For LaClO (P4/nmm), runs with PBEsol+D3 in SIESTA search for the pressure that brings the volume per atom to 18.353 Å³, within 0.040 Å³. Runs are possible only at 0, 1.5, 3 and 4.5 GPa.

At 0 GPa, the first run gives 18.673 Å³. It is known that pressure lowers the volume per atom. With the current value too high, that points to 3 GPa, and the run there gives 18.081 Å³. Following a straight line through the last two runs leads to about 1.6 GPa. At 1.5 GPa, nearest to that, the result is 18.356 Å³. The target of 18.353 Å³ is met within the tolerance, and the search is complete after three runs.